## Determination of the strain along [001] under uniaxial stress at which MgCdTe2 (P-4m2) reaches a target mean nearest-neighbour distance

Target: mean nearest-neighbour distance of MgCdTe2 (P-4m2) equal to 2.8287 Å, tolerance 0.0004 Å. Variable: strain along [001] under uniaxial stress. Method: SevenNet-l3i5. Program: SevenNet. Runs are available only at the following settings: -2.4, -1.2, 0, +1.2 and +2.4 %.

The initial calculation at 0 % yields 2.8321 Å. As stretching a crystal usually moves its atoms apart, a value that is too high indicates on which side to continue. The next run uses -2.4 % and yields 2.8285 Å. The search is terminated: the tolerance is satisfied after two runs.